To find where the mean nearest-neighbour distance of Ba2Sn3PbO9 (P4/mmm) comes to 2.1854 Å, within 0.0020 Å, we vary the pressure and calculate each setting with r2SCAN in VASP. Only the settings 0, 2.5, 5, 7.5 and 10 GPa are available for calculation.

The first run, at 2.5 GPa, gives 2.2133 Å. The current value is too high. It is known that pressure usually brings the atoms closer together, so the search shifts to 5 GPa and finds 2.2032 Å. A linear estimate places the target around 9.4 GPa. We take the nearest setting, 10 GPa, and obtain 2.1849 Å. That meets the target of 2.1854 Å within the tolerance, so no further runs are needed.